MgAg (CsCl type): pressure required for a target bulk modulus

The task is to find the pressure that brings the bulk modulus of MgAg (CsCl type) to 71.8 GPa, within 2.0 GPa, with PBEsol calculations in VASP. Runs could be performed at 0, 2.5, 5 and 10 GPa and at no other settings.

The first run, at 10 GPa, gives 117.0 GPa. The value from the first run, made at an extreme setting, exceeds the target. With the search thus confined to one side, 5 GPa follows and gives 95.3 GPa. A linear estimate from the last two runs puts the target near -0.4 GPa. The closest setting available is 0 GPa, which gives 72.9 GPa. This is close enough to the target, and three runs suffice.